Calculations with PBE in VASP 6.6.1 were used to determine the biaxial strain in the (10-10) plane for which Si3Ge (P3m1) reaches a mean nearest-neighbour distance of 2.3686 Å, within 0.0020 Å. The available runs are restricted to -2, -1, 0, +1 and +2 %, and intermediate settings were not computed.

The first run, at 0 %, gives 2.3845 Å. Given that stretching a crystal usually moves its atoms apart, a value that is too high points toward −1 %, and the run there gave 2.3689 Å. With this the target of 2.3686 Å is met within the tolerance, and the search is complete.